Which of 12 crystals that contain sulfur has a Young's modulus of 82 GPa, within 2 GPa? To answer this, the Young's modulus is computed with PET-MAD-S 1.6, using UPET, for one candidate at a time.

Earlier calculations give the volume per atom of each candidate, as listed in the following table.

<table>
<tr><th>candidate</th><th>structure</th><th>volume per atom (Å³)</th></tr>
<tr><td>MgZn4Cd3Se3S5</td><td>Cm</td><td>23.2</td></tr>
<tr><td>K2SeS2</td><td>Cmc2_1</td><td>28.1</td></tr>
<tr><td>Mg5Te4S</td><td>I4/mmm</td><td>24.8</td></tr>
<tr><td>Cd5Hg3SeS7</td><td>P3m1</td><td>26.1</td></tr>
<tr><td>Hg2SnS3</td><td>Immm</td><td>22.0</td></tr>
<tr><td>GaIn2Cu3Se3S3</td><td>P31m</td><td>22.1</td></tr>
<tr><td>CdPb2S3</td><td>P-3m1</td><td>24.4</td></tr>
<tr><td>Ge4SeS7</td><td>R3m</td><td>19.9</td></tr>
<tr><td>TiS2</td><td>Fd-3m</td><td>19.6</td></tr>
<tr><td>Mg2Cd4Te5S</td><td>Cm</td><td>32.6</td></tr>
<tr><td>Mg3Se2S</td><td>Cmc2_1</td><td>25.1</td></tr>
<tr><td>NaAuS2</td><td>I4_1/amd</td><td>19.7</td></tr>
</table>

Among crystals that contain sulfur, a larger volume per atom has mostly gone with a lower Young's modulus in earlier results, and the search makes use of this. For the first candidate, GaIn2Cu3Se3S3, the calculated Young's modulus is 58 GPa. The value falls short of the target. The next choice is TiS2, which has a smaller volume per atom of 19.6 Å³, and the calculation gives 82 GPa. Since this result is within the tolerance of the target value, the search among the candidates is complete.